Sought is the one among 16 crystals that contain arsenic whose c-axis thermal expansion coefficient at 300 K equals 36.7 ×10⁻⁶/K within 1.0 ×10⁻⁶/K. Each candidate is calculated in turn with PET-OMAD-S using UPET. Known values of bulk modulus, from earlier calculations, are collected in the table below for all candidates.

```
candidate          bulk modulus (GPa)
Al3GaAs3P (R3m)                 69.44
Ga2BAs3 (P3m1)                  79.95
Ga3AlAs4 (R3m)                  64.56
Y2AsPO8 (I-4m2)                134.96
InAs (NiAs type)                63.55
LiBeAs (P4/nmm)                 53.72
BaAgAs (P6_3/mmc)               48.81
In2AsP (P3m1)                   58.85
Al4SbAs3 (P3m1)                 61.79
BaAuAs (P6_3/mmc)               56.73
NiAs (NiAs type)               143.01
GaInAsP (R3m)                   62.86
B2AsN (P-4m2)                  195.58
AlGa2As3 (P3m1)                 64.88
AlAs (wurtzite)                 70.34
GaAs (NiAs type)                75.91
```

Among crystals that contain arsenic, a higher bulk modulus has mostly gone with a smaller c-axis thermal expansion coefficient at 300 K in earlier results, and the search uses this as a guide.

The search begins with AlAs, which gives -0.4 ×10⁻⁶/K. For BaAgAs, chosen for its lower bulk modulus of 48.81 GPa after a result that was too low, the calculation gives 36.2 ×10⁻⁶/K. Since the result falls within the tolerance of the target, this crystal is the answer and the search ends.